### Search over biaxial strain in the (0001) plane for a target volume per atom of AlPO4 (P6_3mc)

At which biaxial strain in the (0001) plane does the volume per atom of AlPO4 (P6_3mc) come to 17.6 Å³, within 0.1 Å³? Runs with PBE in VASP were made to find out. No runs were possible between or beyond the listed settings, which were -2.4, -1.2, 0, +1.2 and +2.4 %.

The search began at +2.4 %, which gave 18.4 Å³. So far the value had been too high. It is known that stretching a crystal usually gives it more volume. On that basis +1.2 % was chosen next, and it gave 18.1 Å³.

A straight line through the last two runs reached the target at about -0.8 %. The nearest setting available, -1.2 %, gave 17.6 Å³. That met the target of 17.6 Å³ within the tolerance, so the search stopped.